For ZrSi (Pnma), the thickness of a film with (010) faces is adjusted until the calculated work function lies within 0.020 eV of 3.830 eV. All runs use PBEsol in Quantum ESPRESSO. Crystal structures were relaxed beforehand with PBE. Only the settings 3.8, 5.7, 7.6 and 9.5 Å can be computed.

A first calculation at 3.8 Å returns 3.941 eV.

With 7.6 Å, the next run gives 3.626 eV. This setting was chosen because the first run, made at the outermost available setting, gave a value above the target, which leaves settings on one side only.

The results at 3.8 Å and 7.6 Å lie on either side of the target. A run at 5.7 Å, between them, gives 3.818 eV.

With this result the target of 3.830 eV is reached within the tolerance, and the search stops.

Every run from the preceding description appears in the table below, in sequence.

```
thickness (Å)  work function (eV)
3.8                         3.941
7.6                         3.626
5.7                         3.818
```